The question is which share of Hf replaced by Sn brings the formation energy of Hf3GeO8 (P-4m2) to -1.2896 eV/atom, within 0.0800 eV/atom. Runs with PBEsol in VASP are used to find it. The available runs cover the settings 0, 33.3, 66.7 and 100 %. No other setting can be run.

At 66.7 %, the result is -1.8627 eV/atom.

The value falls short of the target. A second setting, 100 %, is tried to see how the result responds. It gives -1.3226 eV/atom. The result meets the target of -1.2896 eV/atom within the tolerance. No further run is needed, and the search ends after two runs.